Search over biaxial strain in the (0001) plane for a target volume per atom of Mo4Se7S (P3m1)

For Mo4Se7S (P3m1), the biaxial strain in the (0001) plane was sought at which the volume per atom equalled 19.567 Å³ to within 0.060 Å³. The volume per atom was calculated with rev-vdW-DF2 using VASP. The calculations were restricted to -2, -1, 0, +1 and +2 %, and no other settings were available.

The initial setting was 0 %, for which 20.147 Å³ was obtained. The current value was too high, and because stretching a crystal usually gives it more volume, the search turned to the side this implied. At -1 % the result was 19.838 Å³. A linear estimate from the last two runs placed the target near -1.9 %. The run was made at the closest available setting, -2 %, and gave 19.536 Å³. The value was within the tolerance, so the search concluded after three runs.